### Selection from films with (11-20) faces by ionisation energy

Among 11 films with (11-20) faces, a crystal with an ionisation energy of 5.93 eV within 0.09 eV is sought. The candidates are calculated one after another with PBEsol in VASP. The band gap of each candidate, known from earlier calculations, is listed in the following table.

| candidate | crystal structure | film | band gap (eV) |
|---|---|---|---|
| Ga3In2As4P(11-20) | R3m | 6.1 Å | 0.310 |
| MgTe(11-20) | wurtzite | 20.5 Å | 2.513 |
| CaCuP(11-20) | P6_3/mmc | 8.0 Å | 0.772 |
| TlBiTeSe(11-20) | R3m | 6.5 Å | 0.249 |
| In2BAs3(11-20) | P3m1 | 8.0 Å | 0.636 |
| Sc2AlGaN4(11-20) | P3m1 | 6.6 Å | 2.232 |
| Al3GaInP5(11-20) | R3m | 3.9 Å | 2.009 |
| ZnBeCdSe3(11-20) | P3m1 | 5.9 Å | 1.963 |
| Cs2PtC2(11-20) | P-3m1 | 11.2 Å | 0.947 |
| Cd2AsBr(11-20) | P3m1 | 4.2 Å | 1.106 |
| NaYS2(11-20) | R-3m | 5.9 Å | 1.632 |

Earlier results indicate that, within films with (11-20) faces, the ionisation energy mostly rises with the band gap: those with a larger band gap have a higher ionisation energy. The search was directed on this basis.

The first candidate is Cd2AsBr(11-20), for which an ionisation energy of 5.28 eV is obtained. The value is too low, and NaYS2(11-20), having a larger band gap of 1.632 eV, is therefore examined. It gives 4.53 eV. Contrary to expectation, the calculation of NaYS2(11-20) moves the result away from the target. The band gap is thus not all that counts, and the search is continued. To raise the result, a crystal with a larger band gap is selected: MgTe(11-20) (2.513 eV). Its calculation yields 5.89 eV. The target of 5.93 eV is reached within the tolerance, and the search was completed after three runs with this crystal.